# Finding the biaxial strain in the (001) plane that gives BP (zinc blende) the volume per atom we want

We want the biaxial strain in the (001) plane at which the volume per atom of BP (zinc blende) reaches 11.88 Å³, within 0.02 Å³, and we find it with PBE calculations in VASP. The settings we can actually compute are 0, +0.75, +1.5 and +2.25 %, and that is the full list.

We start at +2.25 % and get 12.16 Å³. Right now we are too high. Here the physics helps: stretching a crystal usually gives it more volume. That points us to +1.5 %, which gives 12.02 Å³. We take a linear estimate through the last two runs: about +0.75 %. The nearest available setting, +0.75 %, gives 11.88 Å³. This one lands close enough to 11.88 Å³, inside the tolerance, and the search ends.